Among 9 crystals of space group C222_1, the crystal with a maximum zone-centre phonon frequency without LO shift of 429 cm⁻¹, within 30 cm⁻¹, was searched for by calculating candidates individually with PBEsol in the unnamed plane-wave code. Prior calculations have established the volume per atom of all the candidates, and we summarise them as follows.

```
candidate   volume per atom (Å³)
GeO2                      16.364
AlGa2AsP2                 21.013
SnSiO4                    16.334
SiO2                      15.295
SnSe2                     34.226
NaLiAl2Se4                25.144
SnO2                      22.587
AlGa2AsN2                 14.244
GeSe2                     29.674
```

For crystals of space group C222_1, previous calculations indicate that those with a larger volume per atom mostly have a lower maximum zone-centre phonon frequency without LO shift, and the next candidate was chosen on this basis. The initial candidate was GeO2, whose maximum zone-centre phonon frequency without LO shift came out at 1031 cm⁻¹. With the result above the target, the search moved to GeSe2, whose volume per atom is larger at 29.674 Å³, and obtained 286 cm⁻¹. A linear estimate based on the two latest results puts the target near a volume per atom of 27.119 Å³. The nearest remaining candidate is NaLiAl2Se4, with 25.144 Å³, which yielded 403 cm⁻¹. This crystal thus satisfies the target of 429 cm⁻¹ and concludes the search.